A screen of crystals of four elements for a target Young's modulus

Candidates are calculated one after another until one has a Young's modulus of 339.3 GPa, within 10.0 GPa. The pool holds 10 crystals of four elements. The method is PET-MAD-S 1.6 in UPET 0.3.1.

Each candidate has a volume per atom from earlier calculations. These values are collected in the table.

| candidate | structure | volume per atom (Å³) |
|---|---|---|
| ScTaInC | P3m1 | 16.700 |
| MgCdGe2P4 | I-4 | 22.339 |
| AlGa2In3N6 | Cm | 13.188 |
| CaTiMoO6 | P312 | 12.554 |
| Hf2TaNbC4 | P4/mmm | 11.736 |
| AlGaSeO6 | P-42_1m | 9.241 |
| Th2BrN2Cl | P4mm | 20.611 |
| Cu2HgSnSe4 | I-4 | 24.740 |
| Bi4Se3SI4 | Pm | 34.394 |
| Zr5HfCN5 | Cm | 12.229 |

This search draws on earlier results for crystals of four elements. In those, the Young's modulus was mostly lower when the volume per atom was larger. The next candidate is chosen accordingly. Candidate one is AlGa2In3N6. The calculated value is 205.2 GPa. This is below the target. The next candidate should have a smaller volume per atom. The choice is AlGaSeO6 (9.241 Å³), which gives 336.0 GPa. This is the crystal sought. The search stops after two runs.